Which of 11 crystals that contain mercury has a formation energy of -0.273 eV/atom, within 0.020 eV/atom? We calculated the formation energy with PET-OMAD-S in UPET 0.3.1, one candidate at a time. The table lists the mean atomic mass of each candidate, which was already known.

```
candidate,structure,mean atomic mass (u)
KHg2,Imma,146.76
MgHg2S3,I-4m2,86.94
ZnCd4HgTe4Se2,P3m1,115.33
BeCd2HgSe4,Pm,93.79
BaSrHgAs2,P3m1,115.08
Hg8SeS7,P3m1,119.26
Cu2HgCl4,I-42m,67.07
Hg3Te2S,I-4m2,148.17
ZnHgS2,P3m1,82.52
Hg5Se4S,R3m,135.09
Zn2Hg2Te3Se,R3m,124.21
```

For crystals that contain mercury, earlier results show that the formation energy is mostly higher where the mean atomic mass is higher. The search made use of this. The first candidate is Hg5Se4S. Its formation energy is -0.194 eV/atom. To lower the result, we chose Zn2Hg2Te3Se, whose mean atomic mass is lower (124.21 u). This gives -0.272 eV/atom. It is therefore the crystal we were looking for. The search took two runs.